For La3Sn4 (Cmcm), the strain along [010] under uniaxial stress is sought at which a mean nearest-neighbour distance of 3.132 Å is obtained, with a tolerance of 0.001 Å. All runs were carried out with MACE-MPA-0 in MACE 0.3.16. The settings accessible to the calculations are restricted to -2.25, -1.5, -0.75 and 0 %.

The search is started at -0.75 %, which yields 3.136 Å. It is known that stretching a crystal usually moves its atoms apart. With the value so far too high, -2.25 % was therefore calculated next, giving 3.129 Å. A linear estimate from the last two runs places the target at about -1.61 %. The calculation is therefore performed at -1.5 %, the closest available setting, and yields 3.132 Å. With 3.132 Å at -1.5 %, the target is met. In total, three runs were required.